### Density of Ba2SrCaTi4O12 (I4/mmm) versus biaxial strain in the (110) plane: search for a target value

The density of Ba2SrCaTi4O12 (I4/mmm) should reach 5.611 g/cm³, within 0.010 g/cm³. The biaxial strain in the (110) plane needed for this is found by PBEsol calculations in VASP. Runs can be made at -3, -2, -1 and 0 % and at no other settings.

At 0 %, the first run yields 5.382 g/cm³.

The current value is too low, and stretching a crystal usually lowers its density. The search therefore moves to -1 %, which yields 5.457 g/cm³.

A straight line through the last two runs reaches the target at about -3.1 %. The nearest available setting, -3 %, gives 5.612 g/cm³.

With the target of 5.611 g/cm³ met within tolerance, no further run is needed. The search took three runs.